For WSi2 (I4/mmm) we seek the pressure that brings its density to 10.27 g/cm³, allowing a tolerance of 0.03 g/cm³. The calculations are run with r2SCAN in GPAW 26.7.0. The settings at which a run can be made are 0, 5, 10 and 15 GPa, and none besides.

We begin at 15 GPa and obtain 10.44 g/cm³. As the current value is too high and pressure raises the density, the search moves to 10 GPa. This gives 10.26 g/cm³. The value is now close enough to 10.27 g/cm³, and no further runs are needed. To hit 10.27 g/cm³ exactly, interpolation between the runs points to a setting of about 10.28 GPa.